### A wanted mean nearest-neighbour distance for HfTe2 (CdI2 type) by adjusting the biaxial strain in the (0001) plane

At which biaxial strain in the (0001) plane does the mean nearest-neighbour distance of HfTe2 (CdI2 type) reach 2.859 Å, within 0.001 Å? Runs with PBE+D3(BJ) in the unnamed code answer this. Runs are restricted to -2, -1, 0, +1 and +2 %, and the search is confined to these settings.

Starting at -1 %, the result is 2.866 Å. It is known that stretching a crystal usually moves its atoms apart. Because the current value is too high, the next run used -2 % and obtained 2.859 Å. That result is within the tolerance, and the search stops after two runs.